At which pressure does the band gap of CO2 (rutile) reach 9.46 eV, within 0.01 eV? We answer this with HISS calculations in the unnamed code. All structures enter these calculations after a prior relaxation with HSE06+D3. Our calculations admit no settings other than 0, 1, 2 and 4 GPa.

We start the search at 0 GPa, which gives 9.32 eV. An extreme setting starts the search, and its result falls short of the target. This leaves candidates on one side only. Among them, 2 GPa comes next and gives 9.45 eV. Here the result reaches the target of 9.46 eV within the tolerance, and the search ends.